Among 10 crystals that contain iodine, a crystal with a volume per atom of 31.374 Å³, within 1.000 Å³, is sought. Calculations with PBEsol in VASP 6.6.1 are carried out for one candidate after another.

Known values of the mean atomic mass for the candidates are given in the following table.

\begin{tabular}{lrr}
\hline
candidate & structure & mean atomic mass (u) \\
\hline
In3IO4 & P4/mmm & 66.92 \\
Li2CuI3 & P-3m1 & 76.35 \\
RbCdH2I3O & Cc & 74.57 \\
Na2HgI4 & I-4 & 107.74 \\
Na2PdI6 & Fm-3m & 101.53 \\
CsIO3 & R3m & 61.56 \\
Na2PIO8 & P3 & 27.65 \\
AgSbAsI & Pmc2\_1 & 107.86 \\
Cs2HgI4 & P2\_1 & 139.14 \\
Cs3RbIBrCl2 & P4/mmm & 95.24 \\
\hline
\end{tabular}

In the earlier results for crystals that contain iodine, the volume per atom was mostly larger for crystals whose mean atomic mass is higher. This trend guided the order in which candidates were examined.

The first candidate is In3IO4, and its volume per atom comes out as 16.529 Å³. A crystal with a higher mean atomic mass is required, as the last value is too low. AgSbAsI, whose mean atomic mass is 107.86 u, yields 27.056 Å³. The last value lies below the target. Moving to a higher mean atomic mass, Cs2HgI4 (139.14 u) is calculated, and 47.536 Å³ is obtained. For the mean atomic mass, the data obtained so far and the rule guiding the search place the wanted crystal between 107.86 u and 139.14 u. No untried candidate is found in this range, and the search is therefore closed without a match. Across three runs, the result nearest to 31.374 Å³ was recorded for AgSbAsI, at 27.056 Å³.